It was to be found at which biaxial strain in the (0001) plane the band gap of Li2ZnCdP2 (R3m) comes to 1.060 eV, within 0.001 eV. For this, calculations were run with PBEsol in GPAW 26.7.0. No runs can be made at settings other than -2, -1, 0, +1 and +2 %.

The search was started at 0 %, where 1.030 eV was obtained.
Too low a value was obtained, and one run does not show which way to go. A second run at −1 % gave 1.058 eV.
The last step went the right way but not far enough, so −2 %, further on, was run next. It gave 1.060 eV.
The target of 1.060 eV is met within the tolerance, so no further runs were needed.

The runs referred to above are summarised in the following table, in the order in which they were performed.

| strain (%) | band gap (eV) |
|---|---|
| 0 | 1.030 |
| −1 | 1.058 |
| −2 | 1.060 |